Which of 10 crystals with the bcc structure had an elastic constant C44 of 17 GPa, to within 4 GPa, was determined by calculating one candidate at a time with rev-vdW-DF2 in CP2K.

Earlier calculations had already given the mean nearest-neighbour distance of every candidate. These values were as follows.

| candidate | mean nearest-neighbour distance (Å) |
|---|---|
| Tl | 3.410 |
| Ag | 2.839 |
| Ta | 2.859 |
| Rb | 4.834 |
| W | 2.745 |
| Nb | 2.861 |
| In | 3.296 |
| Li | 3.003 |
| Au | 2.840 |
| Mo | 2.734 |

Among crystals with the bcc structure, a larger mean nearest-neighbour distance had mostly gone with a lower elastic constant C44 in earlier results, and the candidates were chosen accordingly.

The first candidate was Ta, with an elastic constant C44 of 73 GPa. Since the value was above the target, the search moved to a larger mean nearest-neighbour distance with In, at 3.296 Å, which gave 10 GPa. Since the value was below the target, the search moved to a smaller mean nearest-neighbour distance with Li, at 3.003 Å, which gave 12 GPa. This was too low, so a crystal with a smaller mean nearest-neighbour distance came next: Nb, with 2.861 Å. It gave 14 GPa. The result matched the target of 17 GPa within the tolerance, so this crystal was the one sought.